# Dependence of the mean nearest-neighbour distance of SnO2 (I4_1/amd) on biaxial strain in the (100) plane

For SnO2 (I4_1/amd), the biaxial strain in the (100) plane is varied until the mean nearest-neighbour distance lies within 0.005 Å of 2.029 Å. The mean nearest-neighbour distance at each setting is calculated with PBEsol in VASP. Runs are available only at -4.5, -3, -1.5 and 0 %.

The search starts at -3 %, where the value is 2.016 Å.

Because stretching a crystal usually moves its atoms apart, a value that is too low calls for a move toward -1.5 %. That run gives 2.043 Å.

The available settings do not reach 2.029 Å within the tolerance. It lies between the results for -3 % and -1.5 %, which are neighbours. -3 % is nearest, with 2.016 Å. By linear interpolation, the target corresponds to about -2.3 %.